Which biaxial strain in the (11-20) plane gives GaN (wurtzite) a strain normal to the plane of -1.54 %, within 0.20 %? Runs with PBE+D3(BJ) in VASP 6.6.1 are used to find it. Runs are available only at -3, -1.5, +1.5 and +3 %.

The first run, at -3 %, gives 2.17 %. So far the result is too high. Because a crystal that is stretched in a plane usually gets thinner across it, the search moved to +1.5 %. That run gave -0.85 %. A straight line through the last two results meets the target near +2.5 %. The run at +3 % gives -1.57 %. This is within the tolerance of the target, so the search stops.